The volume per atom of NbAl10W (R-3) as a function of strain along [0001] under uniaxial stress

Target: a volume per atom of 15.42 Å³ for NbAl10W (R-3), within 0.02 Å³. Setting: strain along [0001] under uniaxial stress. Method: r2SCAN in VASP. Calculations are available only at -2, -1, 0, +1 and +2 %.

A first run at 0 % yields 15.51 Å³. The value so far is too high. Since stretching a crystal usually gives it more volume, the next run uses −1 %. It gives 15.42 Å³. The target is reached within the tolerance. In total, two runs were made.